# Selecting from crystals that contain copper by density

For 17 crystals that contain copper, the question is which one has a density of 6.67 g/cm³, give or take 0.20 g/cm³. The density of each candidate is calculated in turn with SevenNet-l3i5 in SevenNet 0.13.0.

The mean atomic mass is already known for every candidate and is listed below.

| candidate | mean atomic mass (u) |
|---|---|
| NaCuO2 (P4/mmm) | 29.63 |
| Cu2SnO4 (spinel) | 44.26 |
| NiCu4Ag3 (Cm) | 79.56 |
| InNiCu (P3m1) | 79.02 |
| InCuF4 (R-3m) | 42.39 |
| Al5Cu3Ru2 (P4/mmm) | 52.77 |
| Cu2O (Pn-3m) | 47.70 |
| Zr2CuSb3 (P-4m2) | 101.88 |
| AlCuRu2 (I-4m2) | 73.17 |
| Al3CuRh (P-3m1) | 49.48 |
| Cu2PbO2 (C2/c) | 73.26 |
| HfTiGaCuO6 (R3) | 45.56 |
| In3CuAg (P3m1) | 103.18 |
| AlNi2Cu (P4/mmm) | 51.98 |
| LaInCu2 (Heusler) | 95.21 |
| CuAgAu2Sn4 (P2/m) | 130.02 |
| NaCuO2 (Cmc2_1) | 29.63 |

Within crystals that contain copper, earlier results point to a higher density for those with a higher mean atomic mass, in most cases. This serves as a guide in the search.

First in line is CuAgAu2Sn4, with a density of 9.51 g/cm³.

Since the value is above the target, a candidate with a lower mean atomic mass is chosen: NiCu4Ag3, at 79.56 u. Its result is 9.33 g/cm³.

Too high. The search turns to NaCuO2 (P4/mmm), whose mean atomic mass of 29.63 u is lower, and finds 4.24 g/cm³.

By a linear estimate from the last two results, the target corresponds to a mean atomic mass of about 53.47 u. Among those left, Al5Cu3Ru2 is nearest with 52.77 u. It gives 6.55 g/cm³.

The search ends here, since this crystal meets the target of 6.67 g/cm³.